We want a crystal among 10 crystals of two elements whose minimum direct gap is 1.92 eV to within 0.30 eV. Each candidate is calculated separately with TPSS in Quantum ESPRESSO 7.5. All structures were taken from an earlier relaxation with r2SCAN.

The following table gives the mean atomic mass, already known, for each candidate.

| candidate | structure | mean atomic mass (u) |
|---|---|---|
| SiO2 | Cc | 20.0 |
| HfO2 | rutile | 70.2 |
| AlP | zinc blende | 29.0 |
| ZnS | NiAs type | 48.7 |
| ZnO | wurtzite | 40.7 |
| CdF2 | P3_121 | 50.1 |
| Cr2O3 | R-3c | 30.4 |
| MgO | rock salt | 20.2 |
| LiF | rock salt | 13.0 |
| LiF | zinc blende | 13.0 |

Earlier results for crystals of two elements show that those with a higher mean atomic mass mostly have a smaller minimum direct gap. This guides the choice.

For SiO2, the first candidate, the calculated minimum direct gap is 6.24 eV.

The last result is above the target, so ZnS follows, whose mean atomic mass of 48.7 u is higher. It yields 1.95 eV.

That matches the target of 1.92 eV, and the search among the crystals stops here.